Target: a mean nearest-neighbour distance of 2.712 Å ± 0.020 Å, sought among 12 crystals that contain phosphorus. Each candidate is a separate PET-MAD-S 1.6 calculation in UPET 0.3.1.

The candidates and their previously known mean atomic mass are listed here.

| candidate | structure | mean atomic mass (u) |
|---|---|---|
| AlGa2In3P6 | Cm | 58 |
| AgPN2 | I-42d | 42 |
| CoP3 | Im-3 | 38 |
| Y3AlP4 | Pm-3m | 52 |
| Al4GaSbP4 | Cm | 42 |
| Al2GaSb2P | Imm2 | 66 |
| BP | NiAs type | 21 |
| BaPd2GeP | P4mm | 91 |
| TaRuP2 | Pmm2 | 86 |
| Ga3P2N | Cc | 48 |
| AlIn3SbAs2P | Amm2 | 84 |
| TaNb2P3 | I4/mmm | 77 |

Among crystals that contain phosphorus, a higher mean atomic mass has mostly gone with a larger mean nearest-neighbour distance in earlier results. The search used this as a guide.

1. The search begins with CoP3, whose mean nearest-neighbour distance comes out at 2.225 Å.
2. To bring the value up, a candidate with a higher mean atomic mass is needed. TaNb2P3, whose mean atomic mass is 77 u, gives 2.485 Å.
3. As the result falls short of the target, the next candidate has a higher mean atomic mass. TaRuP2 (86 u) yields 2.458 Å.
4. The result for TaRuP2 moved away from the target, against the rule of thumb, so mean atomic mass does not decide the matter on its own. The search continues. As the result falls short of the target, the next candidate has a higher mean atomic mass. BaPd2GeP (91 u) yields 2.707 Å.

The result lies within the tolerance, which makes this the crystal being looked for.